Finding the biaxial strain in the (11-20) plane that gives K3I2Cl (P-3m1) the minimum direct gap we want

Our goal here is a minimum direct gap of 3.805 eV for K3I2Cl (P-3m1), within 0.009 eV. We vary the biaxial strain in the (11-20) plane and calculate each setting with PBEsol in the unnamed plane-wave code. We can only run calculations at -2.4, -1.2, 0, +1.2 and +2.4 %, so those are the settings we have to work with.

The first run, at -2.4 %, gives 3.829 eV. Starting at an end of the range, we get a value that is too high. That leaves one direction to search in. 0 % comes next and gives 3.783 eV. A straight line through our last two results says about -1.1 %. We pick -1.2 %, the setting nearest to it, and get 3.807 eV. Close enough: the result sits within the tolerance, so the search ends here.

This table collects the runs described above, in the order we did them.

```
strain (%)  minimum direct gap (eV)
-2.4                          3.829
0                             3.783
-1.2                          3.807
```